### CaLiP (P-62m): the biaxial strain in the (0001) plane required for a given mean nearest-neighbour distance

It was to be found at which biaxial strain in the (0001) plane the mean nearest-neighbour distance of CaLiP (P-62m) comes to 2.7485 Å, within 0.0020 Å. For this, calculations were run with AM05 in Quantum ESPRESSO 7.5. No runs can be made at settings other than -1, 0, +1 and +2 %.

A value of 2.7531 Å was obtained from the first run, at +1 %.

It is known that stretching a crystal usually moves its atoms apart. With the current value too high, the search was therefore moved to 0 %, where 2.7427 Å was found. Neither 0 % nor +1 % gives a result within the tolerance, although the target of 2.7485 Å lies between their results and no available setting lies between them. The closest value, 2.7531 Å, was obtained with +1 %. The target would be reached at about +0.6 % on a straight line between the two.